For ZnPbTeS (P4/mmm), the pressure that brings the density to 7.307 g/cm³ within 0.009 g/cm³ was sought through calculations with PBEsol in VASP. No settings other than 0, 0.5, 1 and 1.5 GPa can be used in the calculations.

Initially, a value of 7.429 g/cm³ was obtained at 1.5 GPa.
Because pressure raises the density, a value that is too high indicates on which side the next setting should lie. Accordingly, 1 GPa was tried, with a result of 7.369 g/cm³.
According to a straight line through the two latest results, the target lies at about 0.48 GPa. At 0.5 GPa, the nearest possible setting, 7.306 g/cm³ was obtained.
The value agrees with the target of 7.307 g/cm³ within the tolerance, and the search was therefore stopped after three runs.